Picking from crystals of space group R-3 by density

Search among 10 crystals of space group R-3 for a density of 7.379 g/cm³, tolerance 0.100 g/cm³. Each candidate run separately with PBEsol in VASP. Each candidate's mean atomic mass is already available. Here it is.

| candidate | mean atomic mass (u) |
|---|---|
| InCuC2O6 | 29.84 |
| InCu6AuS4 | 68.44 |
| Li2TaSbO6 | 41.26 |
| LiLa2FeO6 | 43.66 |
| GeSn3O8 | 46.40 |
| Sc3InO6 | 34.57 |
| LaTaSn2O6 | 65.33 |
| La3Ni2 | 106.82 |
| SnSiO3 | 38.96 |
| Sc2TeO6 | 34.83 |

Earlier results on crystals of space group R-3: mean atomic mass and density mostly rise together. A higher mean atomic mass usually means a higher density. This guides which candidate to try. First candidate: InCuC2O6. Density: 4.799 g/cm³. Under target, so higher mean atomic mass next. Candidate LaTaSn2O6, mean atomic mass 65.33 u. Result: 7.234 g/cm³. Linear estimate: mean atomic mass near 67.44 u. Nearest remaining candidate is InCu6AuS4, at 68.44 u. Got 7.067 g/cm³. InCu6AuS4 does not follow the rule. Other factors besides mean atomic mass matter. Going on. Under target, so higher mean atomic mass next. Candidate La3Ni2, mean atomic mass 106.82 u. Result: 7.377 g/cm³. This is the crystal we were looking for. The search ends.